A survey of crystals that contain beryllium for a chosen Young's modulus

The question here is which of 10 crystals that contain beryllium has a Young's modulus of 42 GPa, within 2 GPa, with the Young's modulus calculated for one candidate at a time at the PBEsol level in the unnamed code. Earlier calculations provide the mean nearest-neighbour distance for every candidate, as summarised below.

```
candidate,mean nearest-neighbour distance (Å)
Be4CdSe2S3 (R3m),2.152
BeCd5Se3S3 (P3m1),2.456
BeCu2GeTe2Se2 (C2),2.355
ZnBe2CdTe3Se (Cm),2.408
ZnBe2CdTe2Se2 (Cm),2.369
BeCd4Se5 (I-4),2.431
ZnBeS2 (Pmc2_1),2.154
Be3CdSeS3 (R3m),2.168
BeCd5Te4Se2 (P3m1),2.641
MgBe4Se4S (Imm2),2.231
```

Among crystals that contain beryllium, earlier results indicate that a larger mean nearest-neighbour distance mostly goes together with a lower Young's modulus, which served as a guide in selecting the next candidate.

Be3CdSeS3 is taken as the first candidate and yields 104 GPa. The value lies above the target, which points to a candidate whose mean nearest-neighbour distance is larger. For BeCd5Se3S3, with 2.456 Å, the result is 48 GPa. Because the last value is too high, BeCd5Te4Se2 is chosen next for its larger mean nearest-neighbour distance of 2.641 Å, yielding 42 GPa. This crystal is therefore the one that was sought, and the search ended there.